Task: find the thickness of a film with (100) faces at which VO2 (P4_2/mnm) has a work function of 5.3 eV ± 0.1 eV, using PBE in SIESTA. No setting other than 4.5, 6.8, 9.1 and 11.3 Å can be run.

The run at 9.1 Å comes first and returns 5.6 eV. The value exceeds the target. To find the direction, a second run is made at 6.8 Å. It gives 5.5 eV. Right direction, too small a step. The next run is further on, at 4.5 Å, and gives 5.3 eV. The result is close enough to 5.3 eV, and the search ends here.